We calculate the shear modulus of 15 crystals that contain aluminium one by one with PET-MAD-S 1.6+D3(BJ) in UPET until one reaches 113.87 GPa within 4.00 GPa.

For each candidate, the formation energy is already known from earlier calculations:

| candidate | structure | formation energy (eV/atom) |
|---|---|---|
| Sc4AlGaN6 | Pmmm | -1.779 |
| VAlC2 | R3m | 0.064 |
| AlGa3In2AsP5 | P1 | -0.472 |
| Al2Ag2TeSe3 | C2 | -0.634 |
| Al3Ga5Te8 | P3m1 | -0.445 |
| Al3GaIn2N6 | P31c | -0.938 |
| Al2Ga3InSb6 | Cm | -0.207 |
| Al2Ga2InAs5 | Cm | -0.482 |
| AlGaIn2Sb4 | I-42m | -0.196 |
| Al5SbAs3P | Imm2 | -0.516 |
| Al5As3P2 | I-4m2 | -0.640 |
| AlGaIn3Sb5 | Cm | -0.202 |
| Al2InSb3 | I-4m2 | -0.208 |
| Al4GaInN6 | P1 | -1.249 |
| AlIn3Sb2P2 | C2 | -0.256 |

Earlier results establish a rule that holds for crystals that contain aluminium: as the formation energy rises, the shear modulus mostly falls. This rule steers the search.

The first candidate is Al3GaIn2N6, and its shear modulus comes out as 94.91 GPa.

To bring the result up, we take a crystal with a lower formation energy, namely Al4GaInN6 at -1.249 eV/atom. Its result is 112.06 GPa.

The value lies within the tolerance, so this is the crystal in question and no further candidates need checking.